### Finding the biaxial strain in the (110) plane that gives AlCuS2 (I-42d) a chosen maximum zone-centre phonon frequency without LO shift

The task is to find the biaxial strain in the (110) plane at which the maximum zone-centre phonon frequency without LO shift of AlCuS2 (I-42d) reaches 416.13 cm⁻¹, within 2.00 cm⁻¹. Calculations with PET-OMAD-S in UPET 0.3.1 answer it. The search is limited to -3, -1.5, 0, +1.5 and +3 %. Runs cannot be made at any other setting.

The first run is at -3 %. It gives 451.41 cm⁻¹.
No setting lies past the one used first. That first value was too high. The search can therefore move in one direction only. It moves to 0 %, which gives 431.03 cm⁻¹.
The last two runs suggest, on a straight line, a setting of about +2.2 %. The nearest available one is +1.5 %. At +1.5 %, the value is 421.43 cm⁻¹.
A linear estimate from the last two runs points to about +2.3 %. The closest setting that can be used is +3 %. The result there is 412.30 cm⁻¹.
No setting meets the target. Its value, 416.13 cm⁻¹, falls between the results for +1.5 % and +3 %. These two settings are neighbours. Both miss by more than the tolerance. +3 % comes closest, with 412.30 cm⁻¹. Linear interpolation puts the target at about +2.4 %.

The table lists all runs described above. They appear in the order they were made.

```
strain (%)  max. phonon at Γ, no LO shift (cm⁻¹)
-3                                        451.41
0                                         431.03
1.5                                       421.43
3                                         412.30
```